I want to find, among 12 crystals that contain tantalum, one with a shear modulus of 79.83 GPa, within 5.00 GPa. I compute the candidates one after another with PBEsol in the unnamed code. From earlier calculations I already have the formation energy for every candidate:

| candidate | formation energy (eV/atom) |
|---|---|
| Ti2TaW (Heusler) | 0.0936 |
| ScTaRu2 (Heusler) | -0.5967 |
| LiTaO2 (P6_3/mmc) | -2.4660 |
| TiTaVAl5 (P4/mmm) | -0.3080 |
| Ti2TaSi2 (P4/mbm) | -0.8231 |
| Ta3MoN2 (P3m1) | -0.7544 |
| Hf2TaC2N (P3m1) | -1.1553 |
| Ta3W (P4/mmm) | -0.0357 |
| ZrTa3C4 (Pm-3m) | -0.7541 |
| TaNbAl6 (P4/nmm) | -0.3775 |
| TiTaCN (P-6m2) | -0.8459 |
| K3Ta2NbO9 (P4/mmm) | -2.6898 |

Guide for the search: among crystals that contain tantalum, earlier results show that a higher formation energy mostly comes with a lower shear modulus.

1. The first candidate is Ta3W, which gives 73.40 GPa.
2. The value is below the target. I move to TiTaVAl5, whose formation energy is lower (-0.3080 eV/atom), and obtain 81.50 GPa.

The result is close enough to 79.83 GPa, so this crystal is my answer.